Our question is which of 11 crystals that contain tin has a density of 5.4 g/cm³, allowing a tolerance of 0.2 g/cm³. We calculate the density with r2SCAN in the unnamed plane-wave code, one candidate after another. For each candidate the mean atomic mass is known in advance, as the following table shows.

| candidate | mean atomic mass (u) |
|---|---|
| PtSn (NiAs type) | 157 |
| CuAuPd2Sn (P3m1) | 118 |
| Ge3SnC4 (R-3m) | 48 |
| Cu3Au5Sn8 (C2/m) | 133 |
| Mg2GeSnAs2P2 (C2) | 56 |
| ZnCdSn2As2P2 (P1) | 78 |
| MgTiZnSnO6 (R3) | 35 |
| Si4Ge4SnPbC2 (Cm) | 63 |
| SrTa2SnO6 (P4/mmm) | 66 |
| CaCuAuSn2 (P2/c) | 108 |
| ZrSnTe (P4/nmm) | 113 |

A helpful pattern comes from earlier results for crystals that contain tin: when the mean atomic mass is higher, the density is mostly higher too. We use this to decide where to look. The first candidate is SrTa2SnO6, and the calculation gives a density of 8.4 g/cm³. To bring the value down toward the target, we pick a crystal with a lower mean atomic mass, namely Ge3SnC4 with 48 u. It yields 5.9 g/cm³. A linear estimate from the last two results gives a mean atomic mass of about 44 u. The closest remaining candidate is MgTiZnSnO6, at 35 u. The result is 5.4 g/cm³. That is close enough to 5.4 g/cm³, which makes this crystal the one we wanted. We needed three runs to find it.